The task: find the share of C replaced by Si at which C (diamond) has a volume per atom of 16.95 Å³, to within 0.70 Å³. We compute with r2SCAN in GPAW 26.7.0. Runs are possible at 0, 25, 50, 87.5 and 100 %, and at no other setting.

The first run, at 100 %, gives 20.23 Å³. We start at the end of the available settings, and the value comes out too high. The remaining settings all lie on one side, so we take 50 % next and find 10.39 Å³. The linear estimate from the last two runs points to about 83 %. We run at 87.5 %, the closest available setting, and obtain 17.36 Å³. That is close enough to the target 16.95 Å³, and the search ends. It takes three runs in total.

The table lists every run described above, in the order in which we make them.

\begin{tabular}{lr}
\hline
share replaced (\%) & volume per atom (Å³) \\
\hline
100 & 20.23 \\
50 & 10.39 \\
87.5 & 17.36 \\
\hline
\end{tabular}